Our goal is an elastic constant C11 of 202.24 GPa for Si3Ge (P3m1), within 1.00 GPa, and the setting we can change is the biaxial strain in the (0001) plane. We find it by running PBEsol calculations in Quantum ESPRESSO 7.5. It helps to know from the start that runs are possible only at -3, -2, -1 and 0 % and at no setting in between.

The first run, at -2 %, gives 194.53 GPa.

So far the value is too low. To learn which way to move, we need a second point, and we take it at -1 %. The result is 185.75 GPa.

A linear estimate from the last two runs puts the target at about -2.9 %. The nearest setting we can use is -3 %, which gives 202.90 GPa.

We have reached 202.24 GPa within the tolerance, and the search ends here.